### VO2 (P4_2/mnm): surface energy as controlled by thickness of a film with (100) faces

The aim is to find the thickness of a film with (100) faces at which VO2 (P4_2/mnm) has a surface energy of 0.540 J/m² (tolerance 0.005 J/m²). Calculations were run with PBE in VASP. The available settings are limited to 6.9, 9.2, 11.5 and 13.7 Å.

A first calculation at 11.5 Å returns 0.455 J/m². Being too low, the first result leaves the direction open. A second run at 6.9 Å returns 0.539 J/m². The result falls within the tolerance, which completes the search.